Which of the crystals that contain zinc has the minimum direct gap we need

The question was which of these 15 crystals that contain zinc reaches a minimum direct gap of 3.513 eV, give or take 0.100 eV. I worked through them one by one with PBE in VASP. The structures themselves come from an earlier relaxation with r2SCAN.

The mean atomic mass is already known for every candidate, and I list it below.

| candidate | structure | mean atomic mass (u) |
|---|---|---|
| CaZn2O3 | I4/mmm | 36 |
| HfZn4SiO8 | I-4 | 43 |
| ZnAg2SnS4 | I-4 | 66 |
| Mg4ZnO5 | C2/m | 24 |
| Zn2Pb3Te4Se | C2/m | 134 |
| ZnIn2Se4 | spinel | 87 |
| NaZnF3 | Pnma | 29 |
| CdZnS2 | R3m | 60 |
| Mg6ZnO7 | R-3m | 23 |
| Zn4Te3Se | I-42m | 90 |
| HfZnCu2Se4 | I-42m | 86 |
| ZrZnCu2Se4 | I-42m | 75 |
| ZnAg2SnS4 | Pmn2_1 | 66 |
| MgZn8CdSe10 | P3m1 | 72 |
| ZnIn2Se4 | I-4 | 87 |

Earlier results for crystals that contain zinc show that those with a higher mean atomic mass mostly have a smaller minimum direct gap, so I used that to guide my choice.

First up was CdZnS2, at 1.337 eV.

As the last result was too low, the search moved to a lower mean atomic mass and took Mg6ZnO7 (23 u), giving 3.568 eV.

So this is the crystal I was looking for, and I stopped after two runs.